We want to find the biaxial strain in the (001) plane at which TiCu (P4/nmm) has a density of 6.837 g/cm³, allowing 0.007 g/cm³ either way. Each run is a calculation with LDA in CP2K. Runs are available at 0, +0.75, +1.5 and +2.25 % and at no other settings.

A first calculation at 0 % yields 6.880 g/cm³. It helps to recall that stretching a crystal usually lowers its density. With the value too high, this points us toward +0.75 %, which gives 6.834 g/cm³. We are now close enough to the target of 6.837 g/cm³, and the search is complete after two runs. For the exact value of 6.837 g/cm³, interpolation between the runs suggests about +0.701 %.